For Al2SbAs (R3m), the maximum zone-centre phonon frequency without LO shift depends on the biaxial strain in the (0001) plane. Runs with PBE+D3 in CP2K find the biaxial strain in the (0001) plane that gives 359 cm⁻¹, within 1 cm⁻¹. Only the settings -1.5, -0.75, 0, +0.75 and +1.5 % can be computed.

Run 1 is at +1.5 %. It gives 351 cm⁻¹. The first run used a setting at one end of the range. Its value was too low. Only settings on one side remain. The next run uses 0 %. It gives 356 cm⁻¹.

Drawing a straight line through the last two results points to about −0.90 %. The next run is at −0.75 %, the nearest possible. It gives 359 cm⁻¹. This is close enough. The search stops.